Target shortest interatomic distance of Ca (fcc) and the corresponding isotropic strain

A shortest interatomic distance of 3.923 Å, within 0.004 Å, was sought for Ca (fcc) by varying the isotropic strain. All runs were performed with PBEsol in the unnamed code. Calculations can be performed only at the following settings: -3, -2.5, -2, -1.5, -1, -0.5, 0, +0.5, +1, +1.5, +2, +2.5 and +3 %.

Initially, a value of 3.858 Å was obtained at 0 %. The result up to this point was too low. This, together with the fact that stretching the lattice lengthens the bonds, led to +1 % being calculated next, and 3.896 Å was obtained. A straight line through the last two runs reaches the target at about +1.71 %. The nearest available setting, +1.5 %, gave 3.916 Å. Since the last step approached the target without reaching it, the setting was moved further, to +2.5 %, yielding 3.954 Å. The results at +1.5 % and +2.5 % bracket the target. At +2 %, between them, 3.935 Å was obtained. Between +1.5 % and +2 %, two neighbouring settings, the target of 3.923 Å is passed, but neither result lies within the tolerance. The nearer one belongs to +1.5 % and amounts to 3.916 Å. On a straight line between the two, the target would be reached at about +1.68 %.